The aim was to find, among 8 films that contain barium, a crystal whose surface energy is 0.527 J/m² to within 0.030 J/m². Each candidate was calculated separately using SevenNet-0 in SevenNet 0.13.0. From earlier calculations, the mean nearest-neighbour distance is already available for all candidates:

```
candidate	crystal structure	film	mean nearest-neighbour distance (Å)
Ba2AuPtAs2(11-20)	P-6m2	6.7 Å	2.76
BaSrZr2O6(100)	I-42m	8.7 Å	2.17
BaO(001)	rock salt	8.4 Å	2.73
BaNi2As2(101)	I4/mmm	11.6 Å	2.51
BaSiN2(001)	Cmce	11.3 Å	1.97
BaCu2As2(101)	I4/mmm	7.9 Å	2.60
BaPbS2(11-20)	R-3m	4.3 Å	2.75
BaPd2BiSb(010)	Pmm2	17.1 Å	2.87
```

The choice of the next candidate is guided by earlier results for films that contain barium, in which a larger mean nearest-neighbour distance mostly coincided with a lower surface energy.

1. For the first candidate, BaO(001), the surface energy comes out as 0.325 J/m².
2. Too low, so BaNi2As2(101) was next, as its mean nearest-neighbour distance of 2.51 Å is smaller. The result was 0.546 J/m².

This crystal is accordingly the one that was being looked for, and no further candidates need to be examined.